Among 11 crystals of space group F-43m that contain tin, we look for one whose maximum zone-centre phonon frequency without LO shift comes to 197 cm⁻¹, with a tolerance of 20 cm⁻¹. We compute the maximum zone-centre phonon frequency without LO shift candidate by candidate, using SevenNet-l3i5 in SevenNet 0.13.0.

The following table shows the volume per atom of the candidates, which earlier calculations provide.

\begin{tabular}{lr}
\hline
candidate & volume per atom (Å³) \\
\hline
CuAuPtSn & 17.0 \\
Fe2RuSn & 14.6 \\
Zn4SiSnO8 & 11.1 \\
CsRbSnCl6 & 32.9 \\
Na2InSn & 27.3 \\
MgAl4SnO8 & 10.9 \\
Fe2PtSn & 15.0 \\
MgZrRuSn & 19.2 \\
Cu2AuSn & 16.5 \\
Cu4SiSnO8 & 10.7 \\
Cd4SiSnO8 & 13.4 \\
\hline
\end{tabular}

To choose the next candidate, I rely on earlier results for crystals of space group F-43m that contain tin: those with a larger volume per atom mostly have a lower maximum zone-centre phonon frequency without LO shift.

For the first candidate, Cu4SiSnO8, we obtain 701 cm⁻¹.

This is above the target, so we pick a crystal with a larger volume per atom next: MgZrRuSn, with a volume per atom of 19.2 Å³. It gives 191 cm⁻¹.

The search stops here, after two runs, because this crystal meets the target closely enough.